## The volume per atom of MgZnO2 (P-4m2) as a function of biaxial strain in the (001) plane

Using PBE in the unnamed plane-wave code, we search for the biaxial strain in the (001) plane at which MgZnO2 (P-4m2) has a volume per atom of 12.308 Å³, to within 0.009 Å³. Calculations are available only at -1.2, 0, +1.2 and +2.4 %.

At +2.4 %, the first calculation yields 12.353 Å³. The value so far is too high. Since stretching a crystal usually gives it more volume, the next run used 0 %, which gave 12.247 Å³. A straight line through the two most recent points meets the target near +1.4 %. The run at +1.2 %, the nearest possible setting, yields 12.310 Å³. This result lies within the tolerance, which ends the search after three runs.